**The change in volume per atom of Pd3Se2 (R32) as the pressure is varied**

We want to know the pressure for which the change in volume per atom of Pd3Se2 (R32) comes to −7.7 % within 0.3 %. Calculations with r2SCAN, carried out in the unnamed code, will tell us. Keep in mind that runs are available only at 2.5, 5, 7.5 and 10 GPa, so the answer has to be one of these values.

At 5 GPa, where we start, the calculation gives −4.4 %. This is too high, and from a single run we cannot tell which way to go, so we make a second run at 7.5 GPa. It gives −6.2 %. Fitting a straight line through the last two runs, we expect the target at about 9.6 GPa, so the next run is at 10 GPa, the nearest possible setting. It gives −7.9 %. This lies within the tolerance of the target, so the search ends here.